The aim was to find the share of Si replaced by C at which Si (diamond) attained a longitudinal speed of sound of 17.826 km/s within 0.500 km/s. Calculations were performed with PBEsol in Quantum ESPRESSO. Only the settings 0, 12.5, 62.5, 87.5 and 100 % were available for the calculations.

The search began at 12.5 %, which gave 9.009 km/s. The result fell short of the target. Since one run could not indicate the direction, a further run followed at 62.5 %, which gave 12.857 km/s. The last step went in the right direction but not far enough, so the next run was made further on, at 87.5 %. It gave 15.353 km/s.

Continuing in the same direction beyond the last setting, a run at 100 % gave 18.027 km/s. With this value within the tolerance, the search ended. From interpolation between the runs, the exact target of 17.826 km/s was estimated at about 99.1 %.

For reference, the complete set of runs is tabulated below in the order of execution.

| share replaced (%) | longitudinal speed of sound (km/s) |
|---|---|
| 12.5 | 9.009 |
| 62.5 | 12.857 |
| 87.5 | 15.353 |
| 100 | 18.027 |